**Finding the biaxial strain in the (100) plane at which Na5NiSO2 (P4/mmm) reaches a target volume per atom**

The volume per atom of Na5NiSO2 (P4/mmm) depends on the biaxial strain in the (100) plane. Using PBEsol in VASP 6.6.1, we search for the setting that brings it to 18.89 Å³, within 0.06 Å³. Runs are available at -2, -1, 0, +1 and +2 % and at no other settings.

Starting at 0 %, the value comes out as 18.43 Å³.

Because the current value is too low and stretching a crystal usually gives it more volume, the setting is moved accordingly. The run at +2 % gives 19.01 Å³.

Since the results at 0 % and +2 % enclose the target, +1 % is chosen next. The value there is 18.72 Å³.

Although the target of 18.89 Å³ lies between the results for +1 % and +2 %, which are adjacent among the available settings, neither is close enough. Setting +2 % comes closest, with 19.01 Å³. Interpolating linearly, the target would be reached at about +1.6 %.